### Strain along [0001] under uniaxial stress as a control on the volume per atom of TaWMo2N4 (P3m1)

Using PET-OMat-S in UPET, we look for the strain along [0001] under uniaxial stress that brings the volume per atom of TaWMo2N4 (P3m1) to 10.281 Å³, allowing a tolerance of 0.004 Å³. No settings other than -1.5, -1, -0.5 and 0 % were considered in the runs.

The first run, at 0 %, gives 10.363 Å³. The current value is too high, and the physics offers a clear guide here: stretching a crystal usually gives it more volume. Following this, the search turns to -0.5 %, where the value is 10.336 Å³.

From a linear estimate based on the last two runs, the target should lie near -1.52 %. A run at the nearest available setting, -1.5 %, gives 10.279 Å³. That result is close enough to the target, so no further runs are needed. In total the search took three runs.